At what share of Cd replaced by Hg does the lattice parameter c of Mg2Cd3Te5 (I-4m2) reach 32.496 Å, to within 0.003 Å? Calculations with r2SCAN in the unnamed plane-wave code answer the question. The calculations can only be run at a fixed set of settings, however: 0, 16.7, 66.7, 83.3 and 100 %.

Starting at 0 %, we obtain 32.504 Å. The search began at an extreme setting, and the result came out too high. That leaves settings on one side only. Trying 66.7 % next gives 32.438 Å. The runs at 0 % and 66.7 % fall either side of the target, so 16.7 %, lying between them, comes next. The result is 32.490 Å. The target of 32.496 Å falls in the gap between two neighbouring settings, 0 % and 16.7 %, and neither result is within the tolerance. The search therefore stops with 16.7 % as the closest, at 32.490 Å. Drawing a straight line between the two results suggests the target would be met at about 10 %.